The question here is at which biaxial strain in the (001) plane the band gap of ScIn3Cu4O8 (C2/m) reaches 0.628 eV, within 0.008 eV. We answer it with PBEsol calculations in SIESTA. The crystal structures had been relaxed with PBE before these calculations. The available settings are -1.6, -0.8, 0, +0.8 and +1.6 %, and no others can be run.

We start at 0 % and get 0.589 eV. That falls short of the target. To see which way to go we need a second run, at −0.8 %, and it gives 0.623 eV. With that, the result is inside the tolerance and no further runs are needed.